This brief looks for the biaxial strain in the (001) plane at which SiC (zinc blende) has a mean nearest-neighbour distance of 1.898 Å, to within 0.001 Å. The calculations use PBEsol and are run with ABINIT. For reference, the available settings are 0, +0.5, +1 and +1.5 %, and no others.

Starting at +1 %, the calculation gives 1.894 Å.

A value that is too low calls for a change of setting, and stretching a crystal usually moves its atoms apart. The next choice is +1.5 %, with a result of 1.898 Å. This falls within the tolerance, so the search is complete.